### Finding the biaxial strain in the (001) plane that gives LuBi2ClO4 (P4/mmm) the wanted band gap

We want to find the biaxial strain in the (001) plane at which LuBi2ClO4 (P4/mmm) has a band gap of 2.636 eV, within 0.010 eV. The runs are done with TASK in GPAW 26.7.0. We did not relax the structures again, since they had already been relaxed with PBE. Keep in mind that calculations are available only at -1.5, -1, -0.5 and 0 %, so the answer has to be one of these settings.

The first run, at 0 %, gives 2.513 eV.

A value that is too low at an extreme setting leaves only one direction open. Accordingly, -1 % was examined next, and it gave 2.613 eV.

Not far enough yet. A run further along, at -1.5 %, yields 2.663 eV.

Between -1.5 % and -1 % there is no further setting to try, and neither of them is within the tolerance of the target, which lies between their results. The best we can report is -1 %, giving 2.613 eV. If we draw a straight line between the two results, it crosses 2.636 eV near -1.23 %.

To close, the table shows all runs in the order in which they were made.

| strain (%) | band gap (eV) |
|---|---|
| 0 | 2.513 |
| -1 | 2.613 |
| -1.5 | 2.663 |